Setting the lattice parameter a of SiO2 (P6_322) through the choice of share of Si replaced by Ge

We want the share of Si replaced by Ge at which SiO2 (P6_322) has a lattice parameter a of 5.213 Å, to within 0.006 Å. The runs use PBE in GPAW 26.7.0. The available settings are 0, 25, 50, 75 and 100 %. There are no runs at any other setting.

Starting point: 25 %, which gives 5.116 Å. That is too low, and one run does not tell us which way to go. So a second run at 75 %: it gives 5.172 Å. That moved toward the target without reaching it. The next run, further on at 100 %, gives 5.210 Å. Inside the tolerance. The search finishes after three runs.